Using GPAW with PBEsol, the work function is calculated for one candidate at a time, to find which of 14 films that contain phosphorus has a value of 3.578 eV, within 0.070 eV. Earlier calculations give the mean nearest-neighbour distance for every candidate, as shown in the following table.

```
candidate        crystal structure                     film  mean nearest-neighbour distance (Å)
TaP(110)                    I4_1md                    5.9 Å                                2.457
InB2P3(100)                   Imm2                    5.1 Å                                2.044
TaNbAsP(010)                  Imm2                   10.2 Å                                2.512
AlBP2(100)                    C2/m                   17.6 Å                                2.005
Na3P(10-10)               P6_3/mmc                   12.8 Å                                2.748
TaNbP4(010)                     Cm                    9.7 Å                                2.403
MnP(001)                      Pnma                    8.7 Å                                2.255
Co3BP2(100)                      –    8 Å, B at the surface                                2.105
NbMnP(010)                    Pnma                    5.4 Å                                2.376
SrSnP(100)                  P4/nmm                   10.8 Å                                2.632
Ta3SiAs2P3(100)                  –  12 Å, Si at the surface                                2.517
Mn3Sb2P(10-10)                   –   10 Å, P at the surface                                2.562
CoP(001)                         –   11 Å, P at the surface                                2.183
ScP(001)                 rock salt                   10.5 Å                                2.591
```

Earlier results for films that contain phosphorus show that those with a larger mean nearest-neighbour distance mostly have a lower value of the work function. This was used to guide the choice of candidates.

1. Starting with InB2P3(100), the work function comes out as 5.338 eV.
2. This is too high, so the next candidate has a larger mean nearest-neighbour distance: SrSnP(100), with 2.632 Å. It gives 3.547 eV.

This is within the tolerance of the target, so this crystal is the one that was looked for.